## Which of the films with (110) faces has the wanted ionisation energy

Using PBE in GPAW, we calculate the ionisation energy of 13 films with (110) faces one at a time until one reaches 5.40 eV, within 0.09 eV. All structures had been relaxed with PBEsol before the properties were calculated with a different method.

For reference, the table lists the band gap of each candidate, taken from earlier calculations.

```
candidate      crystal structure                   film  band gap (eV)
SiO2(110)                 C222_1                 13.0 Å           1.72
Si2N2O(110)                    –  9 Å, N at the surface           3.67
SnO2(110)               I4_1/amd                  5.7 Å           2.07
ZnSnP2(110)                I-42d                  7.9 Å           0.70
AgCl(110)              rock salt                 21.2 Å           0.89
SrF2(110)               fluorite                 10.2 Å           5.50
GeSnSeS(110)              Pmc2_1                  5.8 Å           1.28
NaBr(110)              rock salt                  8.4 Å           3.72
TiS2(110)                  I-42d                  7.6 Å           1.14
GaAgSe2(110)               I-42d                  4.2 Å           2.25
Pb2SeS(110)               P4/mmm                  9.0 Å           0.69
Pb3TeSe2(110)             I4/mmm                 12.5 Å           0.73
GaCuSe2(110)               I-42d                  4.0 Å           1.89
```

Earlier results for films with (110) faces show that those with a larger band gap mostly have a higher ionisation energy, and we use this to guide the choice of the next candidate.

For the first candidate, Pb2SeS(110), the calculation gives 4.16 eV. As this falls short, the next choice is GaAgSe2(110), whose band gap of 2.25 eV is larger, and its result is 5.98 eV. A linear estimate based on the last two results gives a band gap of about 1.75 eV, and SiO2(110), with 1.72 eV, is closest among the remaining candidates. Its result is 6.04 eV. The result for SiO2(110) moved away from the target, against the rule of thumb, so the band gap is not all that counts. The search continues nonetheless. Since the result is above the target, we turn to a crystal with a smaller band gap, namely ZnSnP2(110) (0.70 eV). It gives 5.13 eV. Taking the last two results as points on a straight line places the target at a band gap near 1.00 eV. With 0.89 eV, AgCl(110) is the nearest remaining candidate. It gives 5.41 eV. The search is thus finished after five runs, since this crystal is the one we set out to find.